Which of the sheets that contain indium has the wanted interlayer binding energy

Which of 9 sheets that contain indium has an interlayer binding energy of 0.1871 J/m², within 0.0050 J/m²? The interlayer binding energy is calculated for one candidate at a time with PBE+D3(BJ) in Quantum ESPRESSO.

Each candidate's layer spacing is known from earlier calculations. The values are:

| candidate | form | layer spacing (Å) |
|---|---|---|
| GaInSeS | turned 180°, Se over Ga | 8.10 |
| InS | parallel, S over In | 8.05 |
| InSe | parallel, Se over Se | 9.09 |
| GaInO2 | turned 180°, O over a hollow | 6.83 |
| In2SeS | turned 180°, S over Se | 8.93 |
| GaInSe2 | turned 180°, Se over a hollow | 8.09 |
| GaInS2 | parallel, S over Ga | 7.92 |
| InPN2 | turned 180°, N over a hollow | 7.22 |
| InTe | parallel, Te over Te | 9.64 |

Among sheets that contain indium, a larger layer spacing mostly goes with a lower interlayer binding energy, as earlier results show. We use this to choose among the candidates.

Starting with GaInSeS, we obtain 0.2908 J/m².

Too high. Following the rule of thumb, we pick InTe, with a larger layer spacing of 9.64 Å. The result is 0.1763 J/m².

This is too low, so the next candidate should have a smaller layer spacing. We take InSe, whose layer spacing is 9.09 Å. It gives 0.1883 J/m².

This matches the target of 0.1871 J/m² within the tolerance, so this crystal is the one we are looking for.